Minimum direct gap of Al5In3Sb8 (Cm) as a function of biaxial strain in the (010) plane

The aim is to find the biaxial strain in the (010) plane at which the minimum direct gap of Al5In3Sb8 (Cm) reaches 0.530 eV, within 0.030 eV. Calculations with PBEsol in VASP are used to answer this. Calculations are available only at 0, +1, +2 and +3 %, so the question can be answered only for these settings.

At 0 %, the initial calculation yields 0.710 eV. Because the opening run at the extreme end of the range already produced a value above the target, the search could move in one direction only. At +1 % the result was 0.538 eV. Since the target of 0.530 eV is met within the tolerance, the search stops here.